Problem: from 9 crystals of space group P-3m1, find a crystal with a maximum atomic spin moment of 3.062 μB (tolerance 0.100 μB). The maximum atomic spin moment is computed with r2SCAN in GPAW for one candidate at a time. The crystal structures were relaxed beforehand with PBEsol. Earlier calculations give the following values of density of states near the Fermi level for the candidates.

```
candidate,DOS within 0.2 eV of the Fermi level (states/eV per atom)
NiRh2,1.33
CdCu2SnO4,0.55
HfCrSb2,0.57
Mn3CrTe4,0.35
Ni2Pd,1.16
Sr2TiVTe6,0.83
CrFeSe2,0.36
InFe2Rh3,0.74
Ce2O3,1.87
```

For crystals of space group P-3m1, earlier results suggest that a higher density of states near the Fermi level usually comes with a smaller maximum atomic spin moment, so the choice follows that trend.

We start with Ni2Pd, which gives 0.917 μB. The last value is too low. Choosing a lower density of states near the Fermi level leads to CrFeSe2, with a density of states near the Fermi level of 0.36 states/eV per atom, which gives 3.090 μB. This matches the target of 3.062 μB within the tolerance. The crystal sought has been found.